Which crystal has a band gap of 0.45 eV, within 0.06 eV? There are 11 crystals of three elements to choose from. We calculate the band gap for one at a time, with RPBE+D3 in PySCF 2.15.1. Structure relaxation was done earlier, with PBEsol.

For every candidate we already know the mean atomic mass. The table gives it.

| candidate | mean atomic mass (u) |
|---|---|
| Al2AsP (P-4m2) | 39.96 |
| Sr3AsCl3 (Pm-3m) | 63.45 |
| Sr3SbCl3 (Pm-3m) | 70.14 |
| Sr3PCl3 (Pm-3m) | 57.17 |
| InAlN2 (P3m1) | 42.45 |
| Li4GeO4 (Cmcm) | 18.27 |
| InAlSb2 (R3m) | 96.33 |
| In4AsP3 (Cm) | 78.39 |
| Ga2CS (R3m) | 45.88 |
| Ga2AsP (P-4m2) | 61.34 |
| In2AsP (P-4m2) | 83.88 |

Among crystals of three elements, a higher mean atomic mass mostly goes with a smaller band gap. This is known from earlier results, and it guides our choice.

We start with In2AsP. The result is 0.22 eV.

The value is below the target. The next candidate should have a lower mean atomic mass. We take In4AsP3, whose mean atomic mass is 78.39 u. The result is 0.43 eV.

So this is the crystal we wanted. The search took two runs.